### Solving for biaxial strain in the (001) plane at a prescribed maximum zone-centre phonon frequency without LO shift of Sc3AlN4 (Cmmm)

We seek the biaxial strain in the (001) plane that brings the maximum zone-centre phonon frequency without LO shift of Sc3AlN4 (Cmmm) to 672.0 cm⁻¹, within 2.0 cm⁻¹, using PBEsol calculations in VASP 6.6.1. The admissible settings are -1.6, -0.8, 0, +0.8 and +1.6 %, and no others.

First run, at 0 %: 692.9 cm⁻¹. The value is too high. One run does not give the direction, so a second run follows at +0.8 %: 682.8 cm⁻¹. A straight line through the last two runs reaches the target at about +1.66 %. The nearest available setting is +1.6 %, which gives 673.4 cm⁻¹. The target is 672.0 cm⁻¹, and this result is within the tolerance. Total: three runs.